Screening crystals of four elements for a wanted elastic constant C12

Here the search is over 14 crystals of four elements for an elastic constant C12 of 74.2 GPa, allowing 4.0 GPa. The calculations are done one at a time with PET-MAD-S 1.6 in UPET 0.3.1. From earlier calculations, the volume per atom of each candidate is already known:

```
candidate	structure	volume per atom (Å³)
Ga4GeSb2Se	I-42m	26.4
Ca3MgC4N8	R-3m	13.6
Mg2Hg4Te3S3	P3m1	29.5
Ga2InAsN2	P3m1	16.2
NaSnBr2F	P4/mmm	30.6
Cs2AuSbCl6	P4/mmm	32.0
Sr2Y2P2C	P-6m2	27.2
In5BiSb3P	R3m	33.6
VWCN	R3m	9.7
Ga4CdSb4Se	R3m	28.9
AlBSbN	R3m	15.1
La2VMoN4	P-6m2	12.5
CaCd2SbP	P3m1	25.5
Pb2BrClF2	P4mm	21.6
```

In crystals of four elements, the volume per atom and elastic constant C12 have tended to move in opposite directions in earlier results: a larger volume per atom mostly means a lower elastic constant C12. That guides the search. Starting with Pb2BrClF2, the calculated elastic constant C12 is 38.6 GPa. Since the result is too low, I moved to a crystal with a smaller volume per atom, namely Ga2InAsN2 (16.2 Å³), which gives 75.1 GPa. That does it: Ga2InAsN2 gives 75.1 GPa, close enough to 74.2 GPa. The search took two runs.